Tuning the minimum direct gap of CsBr (CsCl type) by thickness of a film with (110) faces

This search concerns CsBr (CsCl type): which thickness of a film with (110) faces gives a minimum direct gap of 3.956 eV, within 0.002 eV? Each run is a PBEsol calculation in VASP. We can only run the calculations at 9, 12, 15 and 18 Å.

At 9 Å, the first result is 3.861 eV.

The value from the first run, made at the extreme setting, is too low. With only one direction left, we take 12 Å next. The result is 3.955 eV.

This is within the tolerance, so the search ends here.